The task is to find which of 11 crystals that contain gallium reaches a longitudinal speed of sound of 6.10 km/s ±0.20 km/s. Candidates are run one by one with r2SCAN+D3(BJ)-ATM in the unnamed plane-wave code.

Here are the candidates with their mean nearest-neighbour distance, taken from earlier calculations:

| candidate | mean nearest-neighbour distance (Å) |
|---|---|
| LaGaAu (P6_3/mmc) | 2.862 |
| Ga2SbAs (P3m1) | 2.505 |
| GaIn3BiAs3 (Amm2) | 2.623 |
| AlGaAsP (I2_12_12_1) | 2.384 |
| GaIn2N3 (Cm) | 2.030 |
| AlGaIn4N6 (Cm) | 2.010 |
| Li3Al2GaO6 (C2/m) | 1.956 |
| GaBPN (P3m1) | 1.774 |
| GaAlAs2 (P-4m2) | 2.447 |
| GaIn3As3P (Amm2) | 2.502 |
| GaIn3SbAs3 (Amm2) | 2.602 |

For crystals that contain gallium, previous calculations show mean nearest-neighbour distance and longitudinal speed of sound mostly moving in opposite directions: a larger mean nearest-neighbour distance, a lower longitudinal speed of sound. The choice follows from that.

Starting with Li3Al2GaO6: 8.57 km/s. Since the value is too high, the next candidate is AlGaAsP, whose mean nearest-neighbour distance is larger (2.384 Å). Result: 6.19 km/s. It matches 6.10 km/s, which ends the search after two runs.